This search asks which biaxial strain in the (001) plane gives AgAuF4 (I4/mcm) a strain normal to the plane of -2.3 %, with a tolerance of 0.2 %. The answer comes from a series of calculations with r2SCAN in VASP. Only -2, -1, +1 and +2 % are available as settings for the runs, and any answer must be chosen from among them.

We begin with a first run at -2 %, which gives 2.3 %. With a value that is too high, we can use what physics tells us to pick the next setting. In this case a crystal that is stretched in a plane usually gets thinner across it, which points toward +1 %, and that setting gives -1.2 %. A linear estimate from the last two runs points to roughly +1.9 %. The nearest setting we can use is +2 %, which gives -2.3 %. This is close enough to -2.3 % to count as a match, so no further runs are needed. In total we made three runs.